Calculations with LDA in CP2K were run to find the biaxial strain in the (0001) plane that brought the strain normal to the plane of AlBAs2 (R3m) to -0.383 % within 0.070 %. Runs were possible only at -2, -1, +1 and +2 %.

Run one was done at +2 % and gave -0.722 %.

The last result was too low. The next setting, +1 %, was chosen on the side indicated by the fact that a crystal that is stretched in a plane usually gets thinner across it. It gave -0.362 %.

This satisfied the target value, -0.383 %, within the tolerance. The search was stopped after two runs.